At which strain along [100] under uniaxial stress does the volume per atom of ThZrTiO6 (Cm) reach 14.22 Å³, within 0.01 Å³? We answer this with MACE-MPA-0 calculations in MACE. We can only run the calculation at the following settings: -1.6, -0.8, 0, +0.8 and +1.6 %.

The first run, at 0 %, gives 14.28 Å³. At this point the value is too high. Recall that stretching a crystal usually gives it more volume. Following this, we move to −1.6 %, which gives 14.21 Å³.

This is close enough to 14.22 Å³, so the search is complete after two runs. By interpolation, the setting for exactly 14.22 Å³ is about −1.371 %.